We look for the biaxial strain in the (10-10) plane at which CdCu2SnO4 (P312) has a density of 5.91 g/cm³, within 0.01 g/cm³, using MACE-MPA-0 in MACE. Keep in mind that runs can be done only at 0, +1, +2 and +3 %.

At 0 %, the first result is 6.02 g/cm³. The value so far is too high. Since stretching a crystal usually lowers its density, the next run uses +1 %, which gives 5.96 g/cm³.

A straight line through the two latest results hits the target at about +1.8 %. The closest setting is +2 %, with a result of 5.90 g/cm³. The result lies within the tolerance, and the search is done after three runs.